This section searches for the biaxial strain in the (001) plane that brings the in-plane stress of Al2Cu (antifluorite) to -5.80 GPa, to within 0.60 GPa, using PBEsol calculations in VASP. Runs are possible at -3, -1.5, +1.5 and +3 %, and not at any setting in between.

The result of the first run, at +1.5 %, is 2.58 GPa.

It is known that more stretching needs more tensile stress. As the value obtained so far is too high, the search moves to -1.5 %, and the result there is -2.81 GPa.

Drawing a straight line through the two latest points puts the target at roughly -3.2 %. At -3 %, the nearest available setting, the result is -5.97 GPa.

This is close enough to the target to fall within the tolerance, and the search finishes with three runs.